Our search covers 8 crystals of three elements. The target is an elastic constant C44 of 121.8 GPa with a tolerance of 4.0 GPa. Each step is one calculation with r2SCAN+SOC in the unnamed plane-wave code. We start from values found in earlier calculations. The following table gives the mean nearest-neighbour distance for each candidate.

```
candidate	structure	mean nearest-neighbour distance (Å)
In4PN3	P-43m	2.24
Al4PN3	P-43m	1.99
AlIn2Sb3	P-3m1	2.95
Ga4PN3	P-43m	2.03
VRuSb	half-Heusler	2.60
TaRuSb	half-Heusler	2.66
PdMoSi2	P4/mmm	2.59
Cs2SnCl6	Fm-3m	2.73
```

We can make use of earlier results for crystals of three elements. In those, the mean nearest-neighbour distance and the elastic constant C44 mostly move in opposite directions, so a larger mean nearest-neighbour distance points to a lower elastic constant C44.

The first candidate is TaRuSb, which gives 78.8 GPa.

The result falls short of the target. So we look for a smaller mean nearest-neighbour distance and take In4PN3, with 2.24 Å. Its result is 62.3 GPa.

The result for In4PN3 moved away from the target, against the rule of thumb. So the mean nearest-neighbour distance is not all that matters. The search goes on. We are below the target, so the next crystal should have a smaller mean nearest-neighbour distance. Al4PN3 fits, with 1.99 Å, and gives 131.2 GPa.

Drawing a straight line through the last two results, we expect the target near a mean nearest-neighbour distance of 2.02 Å. The closest remaining candidate is Ga4PN3 at 2.03 Å, and it gives 119.3 GPa.

The result lies within the tolerance, so we have found the crystal we wanted after four runs.